The question is at which share of Y replaced by Al the volume per atom of YScN2 (C2) reaches 12.3 Å³, within 0.2 Å³. Calculations with PBE in the unnamed code answer it. The permitted settings are 0, 33.3, 66.7 and 100 %. Runs at other settings are not possible.

Run one is at 66.7 %. It gives 11.3 Å³. The result is too low. A second point is needed to find the direction. At 33.3 % the value is 12.2 Å³. With 12.2 Å³, the run at 33.3 % lies within the tolerance. The search is complete after two runs.